We look for the share of In replaced by Al that brings the band gap of GaIn3TeSe3 (Cm) to 0.655 eV (tolerance 0.040 eV), calculating with PBE+D3(BJ) in the unnamed code. The choice is limited to 0, 33.3, 66.7 and 100 %. Settings in between can't be run.

Run one is at 66.7 % and yields 1.013 eV. That is too high. One run alone does not tell which way to go, so the next is at 33.3 %. It gives 0.658 eV. Good enough. The search is finished.